Calculations with Quantum ESPRESSO at the WC level are employed to determine the biaxial strain in the (100) plane at which the Fermi velocity of TiNbN2 (P4/mmm) equals 8.006 ×10⁵ m/s within 0.020 ×10⁵ m/s. The structures had been optimised beforehand with PBEsol, a different method from that of the present calculations. It should be kept in mind that the available settings are limited to -2, -1, 0, +1 and +2 %.

The opening run is made at −1 % and returns 8.117 ×10⁵ m/s. This value is too high, and since a single run cannot show which direction to take, a second run is made at 0 %, giving 8.051 ×10⁵ m/s.

On a linear estimate the target lies at about +0.7 %, and at +1 %, the nearest setting available, one obtains 7.972 ×10⁵ m/s. The search ended without a suitable setting. The target of 8.006 ×10⁵ m/s lies between the results for 0 % and +1 %, which are neighbours among the available settings, but neither falls within the tolerance. The closer of the two is +1 %, with 7.972 ×10⁵ m/s, and a straight line between the two results reaches the target at about +0.6 %.